The question is which pressure brings the lattice parameter b of Ta2Nb2VN5 (Imm2) to 4.295 Å within 0.001 Å. It is answered by runs with PBEsol in VASP 6.6.1. Runs are possible only at 0, 2, 4 and 6 GPa.

The first run is at 6 GPa and gives 4.285 Å. So far the value is too low. It is known that pressure usually shortens the lattice parameters. This points to 4 GPa as the next setting. The result is 4.292 Å. The direction was right, but the step was too small. The next run is at 2 GPa and gives 4.299 Å. No setting meets the target. The target 4.295 Å falls between the results for 2 GPa and 4 GPa, which are neighbours. Both miss the tolerance. The nearer one is 4 GPa, at 4.292 Å. Linear interpolation gives about 3.1 GPa.